We calculate the formation energy of Ti3Co3Si2Ge (P-6) with PBEsol in GPAW at several values of the share of Co replaced by Ni until it equals -0.8018 eV/atom within 0.0010 eV/atom. The search is restricted to the settings 0, 33.3, 66.7 and 100 %.

The first run, at 66.7 %, gives -0.8120 eV/atom. Too low, but which way to go is not yet known. At 0 %: -0.8014 eV/atom. The result is close enough to -0.8018 eV/atom, so the search is complete after two runs. Exactly -0.8018 eV/atom would need about 2.5 %, by interpolation between runs.